Here the candidates are 8 crystals that contain copper, and the target is a formation energy of −0.1446 eV/atom within 0.0200 eV/atom. We compute it with PBEsol in GPAW 26.7.0 for one crystal at a time. The following table gives the known mean atomic mass of each candidate.

| candidate | structure | mean atomic mass (u) |
|---|---|---|
| Y2MgNiCu | Cmmm | 64.87 |
| Cu2AuSn | F-43m | 110.69 |
| Cu6BiPS8 | F-43m | 54.86 |
| ZnCu2GeSe4 | Ama2 | 72.62 |
| CdCu2SnSe2S2 | Pc | 72.53 |
| NiCu2PbS4 | I-4 | 65.15 |
| Al5NiCu2Rh2 | C2/m | 52.65 |
| CrCo2CuO4 | C2/m | 37.18 |

In earlier work on crystals that contain copper, crystals with a higher mean atomic mass mostly had a higher formation energy. We rely on this trend, within crystals that contain copper, to pick the next candidate. Our first candidate, CdCu2SnSe2S2, gives −0.3917 eV/atom. With the value too low, the next choice is Cu2AuSn, which has a higher mean atomic mass of 110.69 u and gives 0.0290 eV/atom. That is too high, so the next candidate has a lower mean atomic mass: ZnCu2GeSe4, with 72.62 u. It gives −0.3386 eV/atom. So the search finds nothing. Taken together, the results and the search rule say the mean atomic mass of the wanted crystal should lie between 72.62 u and 110.69 u. When we check the candidates still left, none lies in that range. For the record, the best result was 0.0290 eV/atom, for Cu2AuSn.